For CoSi (P2_13), the question is which strain along [001] under uniaxial stress brings the maximum zone-centre phonon frequency without LO shift to 419.82 cm⁻¹, within 0.40 cm⁻¹. This is answered by calculations with MACE-MPA-0 in MACE. Runs are limited to -1, 0, +1 and +2 %, and no intermediate settings are available.

At 0 %, the starting point, the result is 413.31 cm⁻¹.

The value falls short of the target. Since one run alone does not indicate the direction, we try -1 % next and obtain 419.99 cm⁻¹.

The deviation from the target is now within the tolerance. In all, two runs were made.